**Tuning the volume per atom of ZnS (zinc blende) by varying the share of S replaced by Se**

For ZnS (zinc blende), which share of S replaced by Se gives a volume per atom of 19.6 Å³, to within 0.2 Å³? Calculations with PET-MAD-S 1.6, run in UPET, will tell us. The runs are restricted to 0, 25, 50, 75 and 100 %, and no other settings can be used.

The first run, at 100 %, gives 22.7 Å³. At the extreme setting the value is too high. With no setting further out to try, the search has to continue on the opposite side, and 50 % is the next candidate. Its result is 21.1 Å³.

A straight line through the last two runs reaches the target at about 3 %. The nearest available setting is 0 %, which gives 19.6 Å³. The target of 19.6 Å³ is met within the tolerance, and the search ends here.